We want to find the biaxial strain in the (001) plane at which Hf2TiSiO8 (Cmm2) has a density of 7.37 g/cm³, give or take 0.02 g/cm³. The runs use PBEsol in VASP 6.6.1. The settings available for a run are -3, -2, -1 and 0 %, and nothing in between.

Running at 0 % first, we obtain 7.28 g/cm³.

So far the value is too low, and stretching a crystal usually lowers its density. That points to -1 % as the next setting, and it gives 7.38 g/cm³.

This meets the target within the tolerance. The search took two runs in total.

For exactly 7.37 g/cm³, interpolation between the runs gives a setting of roughly -0.90 %.